Candidates: 12 crystals that contain rubidium. Target minimum direct gap 2.715 eV ± 0.100 eV. One calculation per candidate, LDA, Quantum ESPRESSO. Structures relaxed beforehand with PBEsol.

Candidates with their known mean atomic mass:

```
candidate           mean atomic mass (u)
RbAlO2 (Fd-3m)                        36
RbAg2PS4 (I-42m)                      58
RbLaO2 (R-3m)                         64
RbHf2InO6 (P4/mmm)                    65
CsRbH2 (R-3m)                         55
RbTcO4 (I4_1/a)                       41
RbScHf2O6 (P4/mmm)                    58
Rb6CuAuO2 (P-6m2)                     81
Rb2SiF6 (Fm-3m)                       35
CsRbHfI6 (F-43m)                     129
RbH (rock salt)                       43
RbYCdN2 (P222)                        63
```

Previous results for crystals that contain rubidium: higher mean atomic mass, mostly smaller minimum direct gap. Used to order the candidates.

1. Start with Rb6CuAuO2: 1.053 eV.
2. This is too low, so the next candidate has a lower mean atomic mass: CsRbH2, with 55 u. It gives 2.101 eV.
3. Linear estimate puts the mean atomic mass at about 40 u, so RbTcO4 (41 u) is next. It gives 3.547 eV.
4. A line through the last two points gives mean atomic mass near 49 u. RbH, at 43 u, is nearest. Result 2.487 eV.

Search closed without a match. From the results so far and the rule guiding the search, the wanted crystal should have a mean atomic mass between 41 u and 43 u. None of the untried candidates falls in that range. Closest result: RbH, at 2.487 eV. Stopped after four runs.